At which strain along [11-20] under uniaxial stress does the volume per atom of Ti (hcp) come to 16.79 Å³, within a tolerance of 0.01 Å³? This is established through calculations with PBEsol using the unnamed plane-wave code. Results can be obtained at -1, -0.5, 0, +0.5 and +1 %, and at no other settings.

The starting point is +0.5 %, which gives 16.76 Å³. It is known that stretching a crystal usually gives it more volume. As the value at this stage is too low, the search proceeds to +1 %, which gives 16.79 Å³. The result is therefore close enough to the target of 16.79 Å³, and the search ends after two runs.